This search concerns Ni2Pt3Si3Ge2 (Cmmm) and its lattice parameter b. The target is 26.21 Å, with a tolerance of 0.09 Å. The setting to vary is the pressure, and the runs use LDA in SIESTA. Calculations are available only at 0, 4, 8 and 16 GPa.

At 0 GPa, the first run gives 27.09 Å. At this point the value is too high. The relevant fact is that pressure usually shortens the lattice parameters. This points to 4 GPa as the next setting. The run gives 26.46 Å. The change was in the right direction. It was too small. A run further on, at 8 GPa, gives 25.99 Å. Settings 4 GPa and 8 GPa sit next to each other in the range. Their results bracket the target of 26.21 Å. Yet both are outside the tolerance. We report 8 GPa as the closest, with 25.99 Å. A linear estimate between them gives about 6.1 GPa.